# Which of the crystals of two elements reaches a target mean nearest-neighbour distance

Using mBEEF in VASP, we calculate the mean nearest-neighbour distance of 10 crystals of two elements one after another until one reaches 2.6893 Å within 0.0300 Å.

The table collects the mean atomic mass of the candidates, which we know before starting.

\begin{tabular}{lrr}
\hline
candidate & structure & mean atomic mass (u) \\
\hline
AlSe & Pnnm & 52.98 \\
RuO2 & rutile & 44.36 \\
NiSi2 & fluorite & 38.29 \\
RuB2 & P6\_3/mmc & 40.90 \\
TiAu4 & I4/m & 167.15 \\
Y2O3 & P-3m1 & 45.16 \\
AlPt & CsCl type & 111.03 \\
CdS & zinc blende & 72.23 \\
CdTe & wurtzite & 120.00 \\
VS & NiAs type & 41.50 \\
\hline
\end{tabular}

For crystals of two elements, earlier results link a higher mean atomic mass to a larger mean nearest-neighbour distance in most cases, which directs the search.

Starting with AlSe, we find a mean nearest-neighbour distance of 2.4237 Å. Since the result is too low, the next candidate has a higher mean atomic mass. For AlPt (111.03 u), we obtain 2.6308 Å. The last two results place the target at a mean atomic mass of about 127.43 u on a straight line. Nearest among the remaining crystals is CdTe (120.00 u), which gave 2.8454 Å. Search terminated without result. From the results so far and the search rule, the sought crystal should have a mean atomic mass between 111.03 u and 120.00 u. None of the untried candidates falls in this interval. Closest value obtained: 2.6308 Å, for AlPt.